Among 9 crystals of two elements, we look for one with a minimum direct gap of 2.90 eV, within 0.30 eV. The minimum direct gap is calculated for one candidate at a time with HSE06@PBE in GPAW 26.7.0. The atomic positions and cell shapes come from an earlier relaxation with PBEsol, a different method from the one used for the values themselves.

We already know the mean atomic mass of all candidates. The table lists it.

```
candidate	mean atomic mass (u)
Si5Ge3 (P-4m2)	44.79
KF (rock salt)	29.05
BeO (P4_2/mnm)	12.51
HgF2 (fluorite)	79.53
TlCl (rock salt)	119.91
SrF2 (fluorite)	41.87
GaN (R-3m)	41.87
Al2O3 (C2/m)	20.39
SiO2 (Pccn)	20.03
```

Previous results for crystals of two elements point to a pattern. Those with a higher mean atomic mass tend to have a smaller minimum direct gap, and this pattern steers the search.

Starting with KF, we find a minimum direct gap of 8.45 eV. To bring the value down toward the target, we take TlCl, with a higher mean atomic mass of 119.91 u. Its result is 2.85 eV. This result is within the tolerance, and so this crystal is the answer to the search.